**Finding the biaxial strain in the (0001) plane at which SiO2 (P3_221) reaches a chosen energy above the undeformed crystal**

This part asks at which biaxial strain in the (0001) plane the energy above the undeformed crystal of SiO2 (P3_221) comes to 2.3 meV/atom, with a tolerance of 0.4 meV/atom. To answer this, calculations were run with LDA in SIESTA 5.4.2. Only a fixed set of settings is available for the runs, namely -1.6, -0.8, +0.8 and +1.6 %.

At -0.8 %, the first calculation gives -1.8 meV/atom.

This is too low, and one run alone does not show which way to go, so a second run is made at -1.6 %. It gives -2.7 meV/atom.

The result is further from the target than before. The next run is therefore at +0.8 %, on the other side, and gives 2.5 meV/atom.

This is within the tolerance of the target, so the search ends here.